To find the biaxial strain in its plane that gives PtS2 (single layer) a minimum direct gap of 1.735 eV (within 0.020 eV), we ran a series of PBE calculations in Quantum ESPRESSO. For this question, the choice is limited to 0, +1, +2 and +4 %, since those are the only settings at which runs are possible.

Starting at 0 %, we obtain 1.884 eV. Starting from an extreme setting, the first result was too high. Settings on that side are exhausted by definition, so we move inward to +1 %. The result there is 1.826 eV. From a linear estimate through the last two points, the target should be reached at roughly +2.6 %. Running at the nearest setting, +2 %, gives 1.736 eV. This falls inside the tolerance, so no further runs are needed. In total the search took three runs.